Our question is this: which shear strain between [1-100] and [0001] brings the minimum direct gap of PtS2 (CdI2 type) to 0.635 eV, to within 0.005 eV? To find out, we run calculations with rVV10 in the unnamed code. For this question, the runs are limited to 0, +1.12, +2.25 and +3.38 %. Other settings cannot be computed here.

At +3.38 %, the first calculation gives 0.595 eV. Here is what we know so far: the first run used the end of the range, and its value is too low. The remaining settings all lie on one side of it. Trying +1.12 % next, we get 0.666 eV. With a straight line through the two latest results, we expect the target near +2.1 %. The nearest setting we have is +2.25 %, and there we get 0.637 eV. This result is within the tolerance, and we are done after three runs.